### A screen of crystals of two elements for a chosen effective electron mass

Target: an effective electron mass of 0.465 mₑ, within 0.020 mₑ, from a pool of 13 crystals of two elements. Each run covers one candidate, using r2SCAN in GPAW 26.7.0.

The table below lists the minimum direct gap for each candidate, as known from earlier calculations.

| candidate | structure | minimum direct gap (eV) |
|---|---|---|
| InF | rock salt | 1.07 |
| SrF2 | fluorite | 7.69 |
| BN | wurtzite | 9.00 |
| Si5Ge7 | C2 | 1.21 |
| SiO2 | Fd-3m | 6.05 |
| AlF3 | ReO3 type | 9.38 |
| Si5Ge | P-3m1 | 1.39 |
| CdS | wurtzite | 1.61 |
| GeO2 | C222_1 | 4.22 |
| TiO2 | Fd-3m | 3.80 |
| GaP | zinc blende | 2.28 |
| CsH | rock salt | 2.68 |
| TlCl | rock salt | 2.63 |

Guiding the search is a trend seen earlier in crystals of two elements, whose members with a larger minimum direct gap mostly show a larger effective electron mass. A first run on TiO2 yields 0.961 mₑ. Too high. Moving to a smaller minimum direct gap, we try InF (1.07 eV) and get 0.187 mₑ. A linear estimate based on the last two results gives a minimum direct gap of about 2.05 eV. Of the remaining crystals, GaP is closest at 2.28 eV, and its result is 0.303 mₑ. With the result too low, we turn to CsH, which has a larger minimum direct gap (2.68 eV). Result: 0.467 mₑ. This crystal is the one sought, so the search ends after four runs.